CaS (rock salt): locating a target density as a function of biaxial strain in the (001) plane

For CaS (rock salt), the biaxial strain in the (001) plane yielding a density of 2.620 g/cm³ to within 0.007 g/cm³ is sought. PBEsol calculations with Quantum ESPRESSO are used for this purpose. No settings other than -1.5, -0.75, 0, +0.75 and +1.5 % were available for the calculations.

An initial run at 0 % yields 2.683 g/cm³. The current value was too high. Given that stretching a crystal usually lowers its density, a run at +1.5 % was carried out, and 2.617 g/cm³ was found. The target of 2.620 g/cm³ is thus met within the tolerance, and no further runs were required.